The mean nearest-neighbour distance of TaWN2 (P-6m2) depends on the share of W replaced by Cr. Runs with PBEsol in VASP are used to find where it comes to 2.194 Å, within 0.005 Å. Runs can only be done at 0, 25, 50, 75 and 100 %. Nothing in between is available.

The first run, at 100 %, gives 2.099 Å. Run 1 was at an end of the available range. The value was too low. The search continues on the one remaining side. Setting 50 % gives 2.132 Å. The value moved toward the target without reaching it. Going further, to 0 %, gives 2.193 Å. The target of 2.194 Å is met within the tolerance, and the search finishes after three runs.